This section describes a search: at which share of Ti replaced by Hf does the lattice parameter b of ZrTi3O8 (C2/m) come to 6.1749 Å, within 0.0200 Å? The calculations were done with MACE-MPA-0, using MACE 0.3.16. We can run the calculation at 0, 33.3, 66.7 and 100 %, and at no other setting.

A first run at 66.7 % yields 6.3628 Å. Since the result is too high and the direction is not yet known, a second run follows at 33.3 %, giving 6.2371 Å.

The result moved toward the target without reaching it. Going further, to 0 %, gives 6.1143 Å. This search finds no suitable setting. The results for 0 % and 33.3 % lie on opposite sides of 6.1749 Å, and neither is within the tolerance. The nearer is 0 %, at 6.1143 Å. If the result changes linearly between them, the target corresponds to about 16 %.